Let's find, for Y2Sc2InN5 (R3m), the biaxial strain in the (0001) plane at which the volume per atom is 12.79 Å³, allowing 0.01 Å³ either way. The calculations are done with PBEsol in VASP. The runs available to us cover 0, +0.5, +1 and +1.5 %, and nothing in between.

Starting with +1.5 %, the result is 12.97 Å³. So far the result is too high. We know that stretching a crystal usually gives it more volume. That points us to +1 %, which comes out at 12.88 Å³.

Drawing a straight line through these two points, the target falls at roughly +0.50 %. We go to +0.5 %, the closest setting we can use, and get 12.79 Å³. So we are within the tolerance of the target and can stop here.